# Finding the pressure that gives InCuSe2 (P-4m2) a chosen volume per atom

This search looks for the pressure that gives InCuSe2 (P-4m2) a volume per atom of 23.668 Å³, to within 0.040 Å³. Each run is a PBEsol calculation in Quantum ESPRESSO. Calculations are available only at 0, 0.5, 1, 1.5 and 2 GPa.

The search starts at 0 GPa. This gives 24.038 Å³. The last result was too high. In general, pressure lowers the volume per atom. This led to 0.5 GPa as the next setting, with a result of 23.848 Å³. A linear estimate from the last two runs puts the target near 0.97 GPa. The closest setting is 1 GPa, which gives 23.690 Å³. The value is within the tolerance of the target, so the search stopped.

Each run described above is listed below. The rows follow the order of the runs.

| pressure (GPa) | volume per atom (Å³) |
|---|---|
| 0 | 24.038 |
| 0.5 | 23.848 |
| 1 | 23.690 |